Which of 15 crystals that contain lithium has a minimum direct gap of 0.763 eV, within 0.100 eV? The minimum direct gap is calculated with PBEsol in VASP, one candidate at a time.

The table below lists the volume per atom for each candidate, taken from earlier calculations.

```
candidate     structure  volume per atom (Å³)
Li2TeH2O             Pm                  13.0
LiIn5Te8             C2                  34.1
Li4BrN            P-43m                  20.2
LiAsO3              R-3                   9.6
LiAlO2         P6_3/mmc                   9.8
Li2ZnCdP2           R3m                  16.8
LiSnN            P6_3mc                  14.9
LiSbSe2            R-3m                  22.4
LiNO3               R3m                  11.1
Li8ZrSnO8          Amm2                  10.5
Li2Se      antifluorite                  17.5
Na2Li2SeO           R3m                  16.5
LiPF4             P-43m                  13.5
LiAlF4            P-43m                  11.8
LiAu3O2            R-3m                  15.8
```

For crystals that contain lithium, previous results indicate that the minimum direct gap is mostly smaller where the volume per atom is larger. Candidates are chosen accordingly. First, LiAlO2 is calculated, giving 3.908 eV. The value lies above the target. The next candidate has a larger volume per atom: Li4BrN, at 20.2 Å³, which gives 0.735 eV. This crystal is the one sought, and the search ends here.